The task is to find, among 11 films that contain strontium, a crystal with a density of states near the Fermi level of 0.53 states/eV per atom, within 0.01 states/eV per atom. Each candidate is calculated in turn with r2SCAN in VASP.

For each candidate, the mean nearest-neighbour distance is known from earlier calculations and appears below.

| candidate | crystal structure | film | mean nearest-neighbour distance (Å) |
|---|---|---|---|
| SrHfB2C2(11-20) | P-3m1 | 8.9 Å | 1.9765 |
| Sr2VO4(001) | I4/mmm | 12.6 Å | 2.1153 |
| Sr2CrO4(001) | I4/mmm | 6.3 Å | 2.1199 |
| SrCu2As2(100) | I4/mmm | 6.2 Å | 2.5463 |
| SrPd2BiP(110) | I4mm | 6.6 Å | 2.5763 |
| SrAuSi3(100) | I4mm | 4.4 Å | 2.6538 |
| SrPd2As2(100) | I4/mmm | 8.7 Å | 2.6124 |
| SrAl4(100) | I4/mmm | 6.6 Å | 2.8161 |
| SrPd2Ge2(100) | I4/mmm | 6.5 Å | 2.6231 |
| SrHf5(110) | P2/m | 5.6 Å | 2.8864 |
| SrSi2(110) | I4_1/amd | 10.9 Å | 2.6018 |

For films that contain strontium, earlier results suggest a simple guide: a larger mean nearest-neighbour distance usually comes with a higher density of states near the Fermi level.

Our first calculation is for SrCu2As2(100), and it gives a density of states near the Fermi level of 0.37 states/eV per atom. The value falls short, so we look for a larger mean nearest-neighbour distance. SrAl4(100) has 2.8161 Å and gives 0.52 states/eV per atom. That matches the target of 0.53 states/eV per atom, so this is the crystal we were looking for, found after two runs.